## On the shear strain between [0001] and [1-100] required for a given minimum direct gap of GaAs (wurtzite)

The aim is to find the shear strain between [0001] and [1-100] at which the minimum direct gap of GaAs (wurtzite) equals 1.271 eV, within a tolerance of 0.007 eV. The calculations use HSE06 in VASP. The set of settings at which calculations were possible is limited to 0, +1.8, +3.6 and +5.4 %.

The search begins at 0 %, where the value obtained is 1.341 eV. A value that is too high at an extreme setting leaves only one direction open. Accordingly, +3.6 % was examined next, and it gave 1.268 eV. This meets the target: at +3.6 %, the value is 1.268 eV.